Target: a formation energy of −3.4543 eV/atom within 0.1000 eV/atom, among 10 crystals that contain lanthanum. Each candidate was calculated individually with PBEsol using Quantum ESPRESSO. Each candidate is listed below with its mean atomic mass, which was available before the search.

```
candidate	mean atomic mass (u)
La3Zn2Tl (P-3m1)	125.31
LaAlPbO4 (I4mm)	62.44
La2In8Ir (P4/mmm)	126.24
La3Y3TaNbO14 (P1)	53.70
LaCoAs3 (C2/m)	84.52
LaScSe3 (P3m1)	84.16
LaMn2Ni3 (P6/mmm)	70.81
LaYTa2O8 (P2)	59.81
La2TiInO6 (P4/mmm)	53.65
LaNi5 (P6/mmm)	72.06
```

For crystals that contain lanthanum, earlier results indicate that the formation energy tends to be higher when the mean atomic mass is higher. This was used to select the next candidate.

The search starts with La3Zn2Tl, which gives −0.3187 eV/atom. The value lies above the target. LaYTa2O8, whose mean atomic mass is lower at 59.81 u, was calculated next and gives −3.3244 eV/atom. A straight line through the last two results puts the target at a mean atomic mass of about 56.98 u. Of the remaining candidates, La3Y3TaNbO14 (53.70 u) comes nearest and gives −3.4561 eV/atom. This crystal is the one sought, and the search ends after three runs.